The aim is to find the pressure at which the lattice parameter b of HfO2 (Pnma) reaches 3.321 Å, to within 0.001 Å. Calculations with PBE in Quantum ESPRESSO are used for this. Only the following settings can be calculated: 0, 1.5, 3 and 4.5 GPa.

The search starts at 0 GPa, which gives 3.341 Å.

With the result too high and given that pressure usually shortens the lattice parameters, the search moves to 3 GPa: 3.321 Å.

This is within the tolerance, so the search ends.